Objective: the strain along [100] under uniaxial stress at which SiO2 (P4_12_12) has a density of 2.245 g/cm³, to within 0.005 g/cm³. Method: r2SCAN as implemented in VASP 6.6.1. Calculations are available only at the following settings: -1.2, 0, +1.2 and +2.4 %.

The search starts at 0 %, giving 2.309 g/cm³. The result so far is too high. Given that stretching a crystal usually lowers its density, +1.2 % is chosen next and yields 2.279 g/cm³. From a straight line through the last two runs, the target lies at about +2.6 %. The run at +2.4 %, the closest available setting, gives 2.245 g/cm³. The target of 2.245 g/cm³ is thus reached within tolerance after three runs.